A search for a set formation energy across crystals that contain lanthanum

We calculate the formation energy of 12 crystals that contain lanthanum one by one with PBEsol in SIESTA 5.4.2 until one lands within 0.10 eV/atom of -2.69 eV/atom.

The following table gives the volume per atom of the candidates, taken from earlier calculations.

```
candidate   structure  volume per atom (Å³)
La2CdSiO6         R-3                12.282
CaLaBi           Cmm2                32.914
La2BC3           Amm2                17.114
KLaAl2Ge2        Pmm2                24.642
LaZnSi       P6_3/mmc                21.759
RbLaAl2Ge2       Pmm2                25.639
La2Mg5Cd3        C222                25.396
LaAl2FeO6       Fm-3m                10.192
La2ScTi          Pmm2                26.355
La2Sb          I4/mmm                31.930
NaLi2LaP2       P-3m1                18.846
LaFeAsO        P4/nmm                16.700
```

Earlier results show a trend within crystals that contain lanthanum. A larger volume per atom mostly comes with a higher formation energy, which points to the next candidate. We start with La2Mg5Cd3, which gives -0.09 eV/atom. The result exceeds the target. We move to a smaller volume per atom and take LaAl2FeO6 (10.192 Å³), which yields -2.63 eV/atom. This crystal meets the target of -2.69 eV/atom, so the search ends after two runs.